Calculations with PBE in VASP were used to determine at which thickness of a film with (110) faces the band gap of SiTe2 (I-42d) comes to 0.97 eV, within 0.01 eV. The geometries were taken from an earlier relaxation with PBEsol. Runs are available at 6.7, 11.1, 15.5 and 20 Å and at no other settings, which means the setting in question can only be one of these.

The search begins at 6.7 Å, where the result is 1.02 eV. The first run sat at one end of the available settings, and its value came out too high. That left settings on one side only, so the search moved to 15.5 Å, which gave 0.94 eV. The target now lies between the results at 6.7 Å and 15.5 Å, so the next run is made at 11.1 Å, between the two, and gives 0.97 eV. The result is within the tolerance of the target, which concludes the search.